The question for this part of the work was at what strain along [001] under uniaxial stress the density of WMoSe4 (Pmmn) comes to 8.569 g/cm³, within 0.010 g/cm³. We answered it with PBE+D3(BJ) calculations in VASP. Our runs are restricted to -4.5, -3, -1.5 and 0 %, which means any answer must come from among these points.

The first run, at 0 %, gave 8.321 g/cm³. Since stretching a crystal usually lowers its density, and the value found so far was too low, the search shifted to -1.5 %, where the result was 8.403 g/cm³.

A linear estimate from the latest two points places the target at roughly -4.5 %, and the run at the nearest setting, -4.5 %, returned 8.566 g/cm³. Since this is within the tolerance, the search was complete.